# Identification of a crystal with a specified band gap among crystals that contain phosphorus

Among 14 crystals that contain phosphorus, the one with a band gap of 1.92 eV, within 0.20 eV, is sought. The band gap is calculated with HSE06@PBE in GPAW for one candidate at a time. These calculations were performed on structures that had already been relaxed at the PBE level.

The mean atomic mass of each candidate is already known and is listed in the following table.

```
candidate          mean atomic mass (u)
Al2GaP3O12 (C2)                   22.70
GaP (Pa-3)                        50.35
Al5AsP4 (I-4)                     33.37
Al3AsP2 (I-4m2)                   36.30
AlGa3P4 (Cm)                      45.01
GaInAsP (C2)                      72.61
Sn3PO4F3 (R3)                     46.19
AlPO4 (P2_1)                      20.33
Al2Ga2PN3 (Fmm2)                  33.30
Ga3In3AsP5 (Cm)                   65.29
AlIn4P5 (I-4)                     64.11
Al7As6P (Imm2)                    47.81
Ga2InAs2P (Imm2)                  72.51
Al3InAs2P2 (Pmm2)                 50.94
```

In earlier results for crystals that contain phosphorus, the band gap is mostly smaller when the mean atomic mass is higher. The selection of candidates is based on this.

The search starts with AlPO4, which gives 7.25 eV. A higher mean atomic mass is sought in the next candidate because the last result lies above the target. This leads to AlIn4P5, with 64.11 u, which gives 1.59 eV. A lower mean atomic mass is sought in the next candidate because the last result lies below the target. This leads to Al3InAs2P2, with 50.94 u, which gives 1.80 eV. With this result inside the tolerance, the crystal is identified as the one sought, after three runs.